Locating a target elastic constant C44 among crystals of space group P6/mmm

To identify which of 11 crystals of space group P6/mmm reaches an elastic constant C44 of 40 GPa, within 9 GPa, the candidates are calculated in turn with PBEsol in VASP 6.6.1.

The formation energy of each candidate is known from earlier calculations and is listed below.

| candidate | formation energy (eV/atom) |
|---|---|
| HfB2 | -1.095 |
| NbGa2 | -0.167 |
| Cu2Mo | 0.246 |
| TiB2 | -1.125 |
| YAg2 | -0.279 |
| In2Ni3Au | -0.044 |
| LaGa2 | -0.724 |
| HfTi3B8 | -1.097 |
| LaPd5 | -0.550 |
| ZrB2 | -1.082 |
| ThAl2 | -0.429 |

Among crystals of space group P6/mmm, a lower elastic constant C44 is mostly seen where the formation energy is higher, according to earlier results. This guides the selection.

The first candidate is LaGa2, for which an elastic constant C44 of 60 GPa is obtained. As the value is too high, LaPd5 is calculated next, its formation energy being higher at -0.550 eV/atom. The result is 54 GPa. The last two results, joined by a straight line, suggest a formation energy of about -0.144 eV/atom. Among those left, NbGa2 (-0.167 eV/atom) is closest, and it gives 91 GPa. For NbGa2, the value departs from the target against expectation. Evidently more than the formation energy matters, and further candidates are calculated. Since the target has been exceeded, In2Ni3Au is chosen for its higher formation energy of -0.044 eV/atom, and it gives 39 GPa. The target is met by this crystal, so no further candidates are examined.